### Matching a wanted elastic constant C11 within a set of crystals that contain barium

The search covered 11 crystals that contain barium, and the aim was an elastic constant C11 of 239.8 GPa, within 10.0 GPa. The elastic constant C11 was obtained for each candidate in turn with PBE in the unnamed plane-wave code. Previous calculations supplied the formation energy of all candidates, which are set out in the following table.

```
candidate,formation energy (eV/atom)
Ba2TiSnO6 (P4/mmm),-2.6250
Ba2ZrPbO6 (P4/mmm),-2.4664
Ba2TiPbO6 (P4/mmm),-2.3408
KBa3Ru2O9 (P6_3/mmc),-1.8288
BaZrTe3 (P6_3/mmc),-1.1840
Ba2TiTaO6 (P4/mmm),-3.0208
BaEuSi4 (P-3m1),-0.4359
KBa4Sb3O (I4/mcm),-1.3492
Ba2HfPbO6 (P4/mmm),-2.4823
BaSrHfTiO6 (F-43m),-3.2048
BaSnSO2 (P4/mmm),-1.5945
```

In choosing among the candidates, use was made of earlier results for crystals that contain barium: those with a higher formation energy had mostly shown a lower elastic constant C11.

The first crystal calculated was BaEuSi4. Its elastic constant C11 came out at 125.1 GPa. Too low a value led to KBa4Sb3O, whose formation energy of -1.3492 eV/atom was lower. The calculation gave 47.5 GPa. Against expectation, the result for KBa4Sb3O lay further from the target, showing that the formation energy was not all that counted. Further candidates followed. Since the result was too low, the search moved to Ba2TiTaO6, a crystal with a lower formation energy of -3.0208 eV/atom. Its value was 320.3 GPa. A straight line through the two most recent results met the target at a formation energy of about -2.5275 eV/atom. Since Ba2HfPbO6 came nearest with -2.4823 eV/atom, it was taken next and gave 251.9 GPa. A straight line through the last two results put the target at a formation energy of about -2.3870 eV/atom. Of the candidates left, Ba2TiPbO6 came nearest, at -2.3408 eV/atom, and it gave 230.6 GPa. With this, the crystal in question had been found, and the search concluded.